This search covers 11 crystals that contain titanium. The goal is a volume per atom of 17.17 Å³, within 0.30 Å³. Candidates are calculated one at a time with PBEsol in VASP.

We already have the mean atomic mass of each candidate. The table shows these values.

| candidate | structure | mean atomic mass (u) |
|---|---|---|
| TiCr3Mo4N8 | P3m1 | 43.7 |
| Hf2TiVSi4 | Pm | 71.0 |
| HfTi2WO8 | Pm | 48.8 |
| SrTiAl2O6 | R32 | 28.5 |
| ZrTiSi | P-62m | 55.7 |
| TiNbPb2O6 | R3m | 65.1 |
| ZrTi3Ni4Sn4 | P-43m | 78.7 |
| HfTi2SiO8 | Pm | 35.9 |
| TiTa4NbC6 | P3m1 | 78.1 |
| Sr2TiReO6 | Fm-3m | 50.5 |
| TiNbSi4 | P2_1/m | 42.2 |

Earlier data on crystals that contain titanium help here. In these, the volume per atom is mostly larger where the mean atomic mass is higher. This tells us which candidate to try.

The first calculation is for HfTi2WO8. It gives 11.11 Å³.

The last result is too low. We therefore try ZrTi3Ni4Sn4, whose mean atomic mass of 78.7 u is higher. This gives 17.33 Å³.

This crystal meets the tolerance. The search ends after two runs.